Volume per atom of CoNi2Si6 (P-3m1) as a function of biaxial strain in the (0001) plane

For CoNi2Si6 (P-3m1), the biaxial strain in the (0001) plane is varied until the volume per atom is within 0.030 Å³ of 12.437 Å³. All runs use PET-MAD-S 1.6 in UPET. No runs are provided outside the set -1.5, -0.75, 0, +0.75 and +1.5 %.

At −0.75 %, the first calculation yields 12.570 Å³.

The current value is too high. Since stretching a crystal usually gives it more volume, the next setting is −1.5 %, which gives 12.442 Å³.

The result matches 12.437 Å³ within the tolerance. The search ends after two runs.